### Data for Zr2HfTiN4 (Pmm2): in-plane stress against biaxial strain in the (001) plane

At which biaxial strain in the (001) plane does the in-plane stress of Zr2HfTiN4 (Pmm2) reach −5.24 GPa, within 1.00 GPa? This is determined by calculations with PET-MAD-S 1.6 in UPET. No settings other than -2, -1, +1 and +2 % were considered in the calculations.

The first run, at +1 %, gives 5.51 GPa.
The next run used −1 %, which gave −5.87 GPa. This setting was chosen on the side indicated by physics, since more stretching needs more tensile stress and the preceding value was too high.
The target of −5.24 GPa is met at −1 %, with −5.87 GPa, after two runs.
An interpolation between the runs gives about −0.89 % for exactly −5.24 GPa.